**Finding a match in band gap among crystals that contain sodium**

The question is which of 15 crystals that contain sodium has a band gap of 1.021 eV, within 0.200 eV. I calculated the band gap with PBEsol in GPAW 26.7.0, one candidate at a time. For each candidate, the formation energy is already available from earlier calculations:

| candidate | formation energy (eV/atom) |
|---|---|
| Na6BiAs (P4/mmm) | -0.361 |
| Na2TaNbO6 (P4mm) | -2.612 |
| Na2Se2S (Cmc2_1) | -0.638 |
| NaTlCl2 (P4/mmm) | -1.326 |
| NaP3 (R-3m) | 0.307 |
| K2NaCoF6 (F-43m) | -2.294 |
| Na10In2Se7S (Pm) | -0.980 |
| NaBr2Cl (P4/mmm) | -0.965 |
| NaMgHCl2 (P2/m) | -1.310 |
| CsNaBeF4 (P6_3) | -3.001 |
| Na3ScF6 (Fm-3m) | -3.148 |
| K3Ba2NaSn2O8 (P1) | -1.830 |
| NaS3N (R-3c) | 0.046 |
| NaMnCl3 (R-3) | -1.359 |
| NaSbS2 (C2/m) | -0.704 |

What helps here is that, in earlier results for crystals that contain sodium, a higher formation energy has mostly come with a smaller band gap. So the formation energy can guide which one to check. The first candidate is Na2Se2S, and its band gap comes out at 0.587 eV. That's below the target. Next is NaBr2Cl, whose formation energy is lower at -0.965 eV/atom, and it gives 1.038 eV. This crystal fits 1.021 eV, which means the search is over after two runs.